I looked for a crystal with an elastic constant C11 of 278.64 GPa, within 10.00 GPa, among 12 crystals of space group P4/mmm, working through them one at a time with PBE in SIESTA.

From earlier calculations, the volume per atom of each candidate is already known, as the table below shows.

| candidate | volume per atom (Å³) |
|---|---|
| NaPbO2 | 14.560 |
| CdCuO2 | 11.991 |
| Al3Co | 14.175 |
| SrZnO2 | 14.375 |
| Cr2FeRuN | 10.796 |
| NaCdO2 | 12.779 |
| MoSeO2 | 18.363 |
| CoRu2W | 13.539 |
| Li2MgSb | 19.942 |
| K2AlF5 | 16.680 |
| Mg4SiGe | 22.092 |
| TaCo2Ru | 13.014 |

For crystals of space group P4/mmm, earlier results show the volume per atom and elastic constant C11 mostly move in opposite directions: where the volume per atom is larger, the elastic constant C11 is mostly lower. That guided the choice.

The search began with NaPbO2, at 150.29 GPa.

To bring the value up, the next candidate needed a smaller volume per atom, so I took NaCdO2 (12.779 Å³), which gave 142.16 GPa.

NaCdO2 did not behave as the rule of thumb suggested and moved the result away from the target. Evidently the volume per atom is not the whole story, and I kept going. Since the result was below the target, I moved to Cr2FeRuN, with a smaller volume per atom of 10.796 Å³, and got 566.52 GPa.

A linear estimate from the last two results gives a volume per atom of roughly 12.141 Å³, so I took CdCuO2, the nearest of those left at 11.991 Å³, and got 282.92 GPa.

This is therefore the crystal the search was meant to find, reached after four runs.